We want the volume per atom of V2GaC (P6_3/mmc) to come to 11.69 Å³, give or take 0.01 Å³, and we look for the strain along [1-100] under uniaxial stress that does this. Each run is a PET-MAD-S 1.6 calculation in UPET 0.3.1. The available settings are -1, -0.5, 0, +0.5 and +1 %, and no others can be used for a run.

The starting run at 0 % comes out at 11.77 Å³. At this point the value is too high. Recall that stretching a crystal usually gives it more volume. Following this, we move to -1 %, which gives 11.69 Å³. Since this lies within the tolerance, we stop here.